Adjusting biaxial strain in the (001) plane to reach a set minimum direct gap for VAsO5 (P-1)

The biaxial strain in the (001) plane is sought at which VAsO5 (P-1) has a minimum direct gap of 2.81 eV (tolerance 0.01 eV). Runs are done with GLLB-SC in GPAW. The crystal structures were relaxed with PBE+D3(BJ) beforehand. No settings other than 0, +1, +2 and +3 % can be run.

The first run, at 0 %, gives 2.92 eV. With +1 %, the next run gives 2.87 eV. This follows from the first run, which used the outermost setting and returned a value that was too high, so only one side of the range was left to search. A straight line through the last two runs reaches the target at about +2.2 %. The nearest available setting, +2 %, gives 2.81 eV. That meets the target of 2.81 eV within the set tolerance, so no further runs are needed.

All runs from this section are given below in order of execution.

```
strain (%),minimum direct gap (eV)
0,2.92
1,2.87
2,2.81
```